At what biaxial strain in the (11-20) plane does the density of ZnSiN2 (R3m) reach 4.52 g/cm³, within 0.02 g/cm³? We answer this with PET-OMAD-S calculations in UPET 0.3.1. Runs are limited to 0, +1.5, +3 and +4.5 %, and no intermediate settings are available.

The initial calculation at 0 % yields 4.82 g/cm³. Physically, stretching a crystal usually lowers its density. As the value so far is too high, the next run was made with +1.5 %, which yields 4.72 g/cm³.

A linear estimate from the last two results places the target near +4.5 %. We therefore run at +4.5 %, the closest available setting, and obtain 4.51 g/cm³. This lies within the tolerance, and the search is complete after three runs in total.

The runs described above are listed in the table below in the order in which they were carried out.

```json
[
  {"strain (%)": 0, "density (g/cm³)": 4.82},
  {"strain (%)": 1.5, "density (g/cm³)": 4.72},
  {"strain (%)": 4.5, "density (g/cm³)": 4.51}
]
```